Which pressure brings the minimum direct gap of Li8HfO6 (R-3) to 5.838 eV? We accept results within 0.010 eV. Each run is done with VASP 6.6.1 at the PBEsol level. Runs are only possible at 0, 3, 6, 9 and 12 GPa.

Run 1 is at 0 GPa and gives 5.671 eV. The opening run used one end of the settings. Its value is below what we want. Only the settings on one side can help now. With 6 GPa, the result is 5.796 eV. A straight line through the last two points hits the target near 8.0 GPa. Running at 9 GPa, the closest setting, gives 5.843 eV. That is close enough to 5.838 eV. We stop after three runs.